The question is at which strain along [010] under uniaxial stress the uniaxial stress of FeCo3 (Pmmm) reaches 1.6 GPa, within 0.3 GPa. I approached it with PBEsol calculations in VASP 6.6.1. Please keep in mind that only -2, -1, +1 and +2 % can be computed. Intermediate settings are not accessible.

At −2 %, the calculation gives −2.7 GPa. Because more stretching needs more tensile stress, and the current value is too low, the appropriate next step is +1 %. The run there gives 1.5 GPa. This lies within the tolerance, so the search ends here.